Which of 10 crystals that contain vanadium has a formation energy of -2.35 eV/atom, within 0.09 eV/atom? We calculate the formation energy for one candidate at a time, with PBEsol in the unnamed plane-wave code. Past calculations have worked out the mean nearest-neighbour distance for each of these crystals. The table below collects them.

```
candidate           mean nearest-neighbour distance (Å)
TaV2N3 (R32)                                      2.087
V6SnSb (Pm-3)                                     2.475
VSiO4 (I4_1md)                                    1.778
SrVBi2 (I4/mmm)                                   3.076
TaV2 (cubic Laves)                                2.636
HfTiV2O8 (Pmmm)                                   1.936
VMoSiC (P3m1)                                     2.223
VWPC (R3m)                                        2.174
VGaCu2Se4 (I-4)                                   2.391
NaV2O5 (Pmmn)                                     1.814
```

Earlier results for crystals that contain vanadium show a pattern. Those with a larger mean nearest-neighbour distance mostly have a higher formation energy. This guides the choice of the next candidate.

We start with VMoSiC. The result is -0.25 eV/atom.

Too high. VSiO4 has a smaller mean nearest-neighbour distance, namely 1.778 Å, so it comes next. It gives -2.55 eV/atom.

A linear estimate puts the ideal mean nearest-neighbour distance at about 1.817 Å. Among those left, NaV2O5 is nearest with 1.814 Å. It gives -2.38 eV/atom.

This crystal is the one that was sought, and the search stops.